Which pressure brings the minimum direct gap of MgZnSe2 (R3m) to 1.79 eV? We accept anything within 0.02 eV. To find out, we run PBEsol in SIESTA. The catch is that runs exist for 0, 1.5, 3, 4.5 and 6 GPa and for nothing in between.

The search begins at 0 GPa, which gives 1.69 eV. At the extreme setting used first, the computed value is too low. The remaining settings lie on a single side, and 1.5 GPa is taken next. It gives 1.79 eV. That result falls inside the tolerance. The search ends here, with two runs in total.